The task is to identify, among 13 crystals that contain oxygen, one with a minimum direct gap of 1.856 eV within 0.100 eV. Calculations with r2SCAN in VASP 6.6.1 are carried out for one candidate at a time. The table below records the formation energy of the candidates, taken from earlier calculations.

```
candidate	formation energy (eV/atom)
ScBiO3 (P3m1)	-2.3884
Bi2O3 (P-4b2)	-1.0496
Sr2TaInO6 (C2/m)	-3.0025
LaLuAl2O6 (P4/mmm)	-3.5713
TiPbBi2O6 (R3)	-1.8698
PbSO3 (P2_1/m)	-1.4510
CaAg2SiO4 (I-42m)	-1.9936
MgZn4O5 (I-4m2)	-1.9042
ZnCd2O3 (P-3m1)	-1.3227
NaLaHf2O6 (Fm-3m)	-3.5208
Sr2HfTiO6 (Fm-3m)	-3.6050
LaTaO4 (Cmc2_1)	-3.5606
NbGaO4 (P2_1/c)	-2.4088
```

The choice among the candidates draws on earlier results for crystals that contain oxygen, in which those with a higher formation energy mostly have a smaller minimum direct gap.

The first candidate is CaAg2SiO4, whose minimum direct gap comes out as 1.404 eV. The result lies below the target. Accordingly, NbGaO4 was selected, whose formation energy of -2.4088 eV/atom is lower. Its calculation yielded 2.705 eV. The last result is too high, so a crystal with a higher formation energy was taken next: ScBiO3, with a formation energy of -2.3884 eV/atom. It gave 1.925 eV. This crystal meets the requirement, and the search is accordingly closed.